**Screening of point defects in crystals that contain silicon for a chosen value of the change in volume per atom**

This search targets a change in volume per atom of 1.594 % (within 0.200 %) among 9 point defects in crystals that contain silicon. I calculate candidates one by one with RPBE in VASP. The table gives the distance to the site's neighbours of every candidate, as obtained in earlier calculations.

```
candidate,crystal structure,defect,mean distance to neighbours (Å)
CoNiSi2Ge2,R3m,"Pd-doped, cell of 24 atoms",2.54
HfSiO4,F-43m,"Ag-doped, cell of 24 atoms",1.98
SiGe4,I-4m2,"P-doped, cell of 50 atoms",2.40
Si2SnC3,P3m1,"N-doped, cell of 24 atoms",2.07
Si2GeC,P6_3mc,25% Ga,2.08
Zr3HfSi4S4,I4mm,25% As,2.70
Si3Ge,P3m1,"Mg-doped, cell of 36 atoms",2.61
Si8Ge7C,Amm2,14.3% As,2.44
SiGe7,P-43m,"P-doped, cell of 32 atoms",2.49
```

For point defects in crystals that contain silicon, earlier results indicate that the change in volume per atom is mostly larger where the distance to the site's neighbours is larger. This guides my choice.

1. Si8Ge7C with 14.3% As is calculated first and gives −0.228 %.
2. The result falls short of the target. I therefore choose Zr3HfSi4S4 with 25% As, whose distance to the site's neighbours is larger at 2.70 Å, and obtain 1.433 %.

This crystal matches the target of 1.594 % within the tolerance, so it is the one I was looking for. The search took two runs.